### Determination of the biaxial strain in the (110) plane at which ZrO2 (I4_1/amd) attains a target density

Calculations with rigid-ion Morse in LAMMPS were used to find the biaxial strain in the (110) plane that brings the density of ZrO2 (I4_1/amd) to 4.83 g/cm³ within 0.01 g/cm³. Calculations are available only at -3, -2, -1 and 0 %.

The search starts at −3 %, with a result of 4.93 g/cm³.

The result is too high. The side of the next step is fixed by the fact that stretching a crystal usually lowers its density, and the run at −2 % gave 4.88 g/cm³.

Drawing a straight line through the last two points places the target at about −1.0 %. The run at −1 %, the nearest available setting, gives 4.83 g/cm³.

With this result inside the tolerance, the search is complete. It required three runs.